**Density among crystals that contain magnesium**

Task: among 13 crystals that contain magnesium, find one with a density of 5.136 g/cm³, within 0.200 g/cm³. Each candidate is calculated in turn with rSCAN in VASP. For every candidate, the mean atomic mass is already available:

```json
[
  {"candidate": "LaMg2 (cubic Laves)", "mean atomic mass (u)": 62.51},
  {"candidate": "Mg2C3 (Pnnm)", "mean atomic mass (u)": 16.93},
  {"candidate": "Mg2AlTl (F-43m)", "mean atomic mass (u)": 69.99},
  {"candidate": "Mg2InTl (F-43m)", "mean atomic mass (u)": 91.95},
  {"candidate": "MgCdAg2 (Heusler)", "mean atomic mass (u)": 88.11},
  {"candidate": "MgSnSeC (R3m)", "mean atomic mass (u)": 58.50},
  {"candidate": "Mg3Sb2 (P-3m1)", "mean atomic mass (u)": 63.29},
  {"candidate": "MgZnO2 (R3m)", "mean atomic mass (u)": 30.42},
  {"candidate": "MgHgPb3Te5 (R3m)", "mean atomic mass (u)": 148.45},
  {"candidate": "MgZnAg2 (Heusler)", "mean atomic mass (u)": 76.36},
  {"candidate": "MgF2 (rutile)", "mean atomic mass (u)": 20.77},
  {"candidate": "MgSc2C2 (P-3m1)", "mean atomic mass (u)": 27.65},
  {"candidate": "Na2MgC2O6 (R-3)", "mean atomic mass (u)": 17.30}
]
```

Earlier results for crystals that contain magnesium help here. In these, the density is mostly higher when the mean atomic mass is higher. The first candidate is MgSc2C2. Its density comes out as 3.440 g/cm³. The result is below the target. We pick a crystal with a higher mean atomic mass. This is MgSnSeC, at 58.50 u. It gives 4.454 g/cm³. A linear estimate from the last two results gives a mean atomic mass of about 79.25 u. The closest remaining candidate is MgZnAg2 (76.36 u). Its result is 7.679 g/cm³. Draw a straight line through the last two results. It meets the target at a mean atomic mass of about 62.28 u. So we try LaMg2, whose mean atomic mass is 62.51 u. It gives 3.680 g/cm³. The last two results give a straight line. The target lies at a mean atomic mass of about 67.55 u. Of the candidates left, Mg2AlTl is closest (69.99 u). It gives 5.191 g/cm³. This crystal matches the target. The search ends.